Finding the strain along [100] under uniaxial stress that gives Sc5AlN6 (C2/m) a chosen volume per atom

This section searches for the strain along [100] under uniaxial stress that gives Sc5AlN6 (C2/m) a volume per atom of 10.72 Å³, within 0.01 Å³, using SevenNet-0+D3(BJ) in SevenNet 0.13.0. The available settings are -1, -0.5, 0, +0.5 and +1 %. Calculations at any other setting cannot be requested.

A first run at 0 % yields 10.68 Å³. The next run uses +1 %. It was chosen because the value so far is too low and because stretching a crystal usually gives it more volume. The result is 10.72 Å³. Since this is close enough to 10.72 Å³, within the tolerance, no further runs are needed. The search took two runs in total.